**Density of Si4SnC5 (P3m1) as a function of biaxial strain in the (0001) plane, and where it meets the target**

Using MACE-MPA-0 in MACE, I looked for the biaxial strain in the (0001) plane that brings the density of Si4SnC5 (P3m1) to 4.152 g/cm³, to within 0.008 g/cm³. Keep in mind that we can run it at -0.75, 0, +0.75 and +1.5 %, and at no other setting.

Starting at +1.5 %, the result was 4.051 g/cm³. The value so far is too low. Since stretching a crystal usually lowers its density, the next setting belongs on the side that corrects this, so I tried +0.75 %, which gives 4.101 g/cm³. Going by a straight line through the last two points, the target should be reached near -0.02 %. The nearest available setting, 0 %, gave 4.151 g/cm³. This result is close enough to 4.152 g/cm³, so no further runs are needed. The search took three runs in total.